# Maximum zone-centre phonon frequency without LO shift among crystals that contain phosphorus

Which of 14 crystals that contain phosphorus has a maximum zone-centre phonon frequency without LO shift of 422 cm⁻¹, within 20 cm⁻¹? The maximum zone-centre phonon frequency without LO shift is calculated with MACE-MPA-0 in MACE, one candidate at a time.

The table lists the mean atomic mass of each candidate, which is already known:

| candidate | structure | mean atomic mass (u) |
|---|---|---|
| Al3In2As3P2 | R3m | 59.7 |
| GaB2P3 | P3m1 | 30.7 |
| AlIn5PN5 | P3m1 | 58.5 |
| Al3As2P | Cmc2_1 | 43.6 |
| Al5Ga5P2C6 | P3m1 | 34.3 |
| Hf3Sn3P5N3 | P-6 | 77.7 |
| SrCu2P2O6 | I4/mcm | 33.9 |
| Y4PClO4 | P2/m | 48.6 |
| HfP | P6_3/mmc | 104.7 |
| MgAuP | Pnma | 84.1 |
| K2Ca2AsP | P4mm | 44.0 |
| Si3GeP4SeO | P1 | 37.6 |
| BaPbP | P-6m2 | 125.2 |
| VCo4W3P4 | Pm | 80.2 |

For crystals that contain phosphorus, mean atomic mass and maximum zone-centre phonon frequency without LO shift mostly move in opposite directions in earlier results. A higher mean atomic mass thus points to a lower maximum zone-centre phonon frequency without LO shift. This rule is limited to crystals that contain phosphorus.

The search begins with Al5Ga5P2C6. The result is 708 cm⁻¹. The result is above the target, so we pick a crystal with a higher mean atomic mass. This is Hf3Sn3P5N3, with 77.7 u. It yields 569 cm⁻¹. A linear estimate from the last two results points to a mean atomic mass of about 123.6 u. The closest candidate left is BaPbP, with 125.2 u. Its result is 150 cm⁻¹. A straight line through the last two results puts the target at a mean atomic mass of about 94.4 u. Of the remaining candidates, HfP comes nearest, at 104.7 u. It gives 353 cm⁻¹. The result is below the target, so we pick a crystal with a lower mean atomic mass. This is MgAuP, with 84.1 u. It yields 287 cm⁻¹. MgAuP does not follow the rule of thumb. Its result lies further from the target. The mean atomic mass is clearly not the only factor, and the search goes on. Since the result is too low, the next choice is VCo4W3P4, with a lower mean atomic mass of 80.2 u. The calculation gives 410 cm⁻¹. Its result lies within the tolerance of the target value, 422 cm⁻¹. This crystal is the one sought.